# Setting the in-plane stress of SnGeSiC (Cm) by adjusting the biaxial strain in the (001) plane

Target: an in-plane stress of -3.42 GPa for SnGeSiC (Cm), within 0.50 GPa. The biaxial strain in the (001) plane is varied in PBE runs with VASP. The only available settings are -3, -1.5, +1.5 and +3 %.

At -1.5 %, the first run gives -2.49 GPa. The current result is too high. This points to -3 %, because more stretching needs more tensile stress, and the run at -3 % gives -4.98 GPa. The results for -3 % and -1.5 % lie on either side of the target -3.42 GPa, but neither is within tolerance. The closest is -1.5 % at -2.49 GPa. A straight line between the two results reaches the target at about -2.1 %.